## Locating a desired maximum zone-centre phonon frequency without LO shift among crystals of space group P1 that contain oxygen

Which of 9 crystals of space group P1 that contain oxygen has a maximum zone-centre phonon frequency without LO shift of 1062.2 cm⁻¹, within 4.0 cm⁻¹? Candidates were calculated one after another with SevenNet-l3i5+D3(BJ) in SevenNet.

Below, the candidates are listed together with their bulk modulus, taken from earlier calculations.

| candidate | bulk modulus (GPa) |
|---|---|
| ZrHf2Si3O12 | 38.0 |
| ZrSi3Sn2O12 | 32.3 |
| ZrHfSi2N4O2 | 100.0 |
| Mg3Ti2ZnSi2O12 | 99.6 |
| ZrNb2Si3O12 | 36.9 |
| HfTiSi2N4O2 | 101.2 |
| Mg3ZnSi2Sn2O12 | 103.8 |
| ZrHf3O8 | 175.3 |
| HfSi2PbN4O2 | 92.2 |

Earlier results for crystals of space group P1 that contain oxygen show that those with a higher bulk modulus mostly have a lower maximum zone-centre phonon frequency without LO shift, and this trend guided the choice of candidates.

1. With Mg3Ti2ZnSi2O12 as the first candidate, the maximum zone-centre phonon frequency without LO shift is 975.6 cm⁻¹.
2. Being too low, the value calls for a lower bulk modulus. For ZrHf2Si3O12, with 38.0 GPa, the result is 1052.0 cm⁻¹.
3. With the value below the target, we turned to ZrSi3Sn2O12, whose bulk modulus is lower at 32.3 GPa, giving 1064.9 cm⁻¹.

With this result within the tolerance, the crystal meets the target of 1062.2 cm⁻¹, and no further candidates were examined.